TaNbRu6 (P4/mmm): the biaxial strain in the (001) plane needed for a wanted density

Using LDA in GPAW, I look for the biaxial strain in the (001) plane at which TaNbRu6 (P4/mmm) reaches a density of 13.015 g/cm³, within 0.020 g/cm³. Available settings: -1.6, -0.8, 0, +0.8 and +1.6 %. Calculations at other settings are not possible.

The first run, at −1.6 %, gives 13.283 g/cm³. Result so far: too high. It is known that stretching a crystal usually lowers its density, which points to 0 %. That run gives 13.094 g/cm³.

Fitting a straight line to the last two runs, I expect the target near +0.67 %. The run at +0.8 %, the nearest option, gives 13.007 g/cm³. This meets the target within the tolerance, which ends the search after three runs.